A target minimum direct gap and where to find it among sheets that contain selenium

Here 10 sheets that contain selenium are checked one at a time for a minimum direct gap of 1.461 eV, to within 0.040 eV, using rVV10 in the unnamed code. For reference, the table below gives the mean nearest-neighbour distance of the candidates, taken from earlier calculations.

| candidate | form | mean nearest-neighbour distance (Å) |
|---|---|---|
| Ga2TeSe | 3 layers | 2.55 |
| Sc4Te5Se | single layer | 2.82 |
| MoSeS | 3 layers | 2.48 |
| Sc2TeSe2 | single layer | 2.72 |
| Bi2Se3 | 2 layers | 2.82 |
| W2Mo3Se7S3 | 2 layers | 2.50 |
| GaSe | single layer | 2.49 |
| WSe2 | 5 layers | 2.57 |
| WMoSe4 | single layer | 2.57 |
| Sc2Ge2Se5 | 2 layers | 2.76 |

We can use a trend seen before in sheets that contain selenium: a larger mean nearest-neighbour distance mostly comes with a smaller minimum direct gap. It points to the next candidate. Candidate one is Sc4Te5Se, which gives 0.423 eV. Since the result is too low, we turn to GaSe, which has a smaller mean nearest-neighbour distance (2.49 Å). It gives 1.752 eV. Since the result is too high, we turn to WSe2, which has a larger mean nearest-neighbour distance (2.57 Å). It gives 1.437 eV. This is the crystal we were looking for, so the search stops here.